To find the biaxial strain in the (001) plane at which MgZnSi2N4 (P2_1) attains a band gap of 3.71 eV, within 0.01 eV, we performed a series of PBEsol calculations with VASP. Since runs are possible only at -0.75, 0, +0.75 and +1.5 %, the answer is restricted to these values.

The search started from 0 %, which gives a value of 3.66 eV.

With the value below the target and only one run available, we probed the dependence with a calculation at -0.75 %, which gives 3.71 eV. This result, 3.71 eV at -0.75 %, lies within the tolerance of the target, so the search ends after two runs.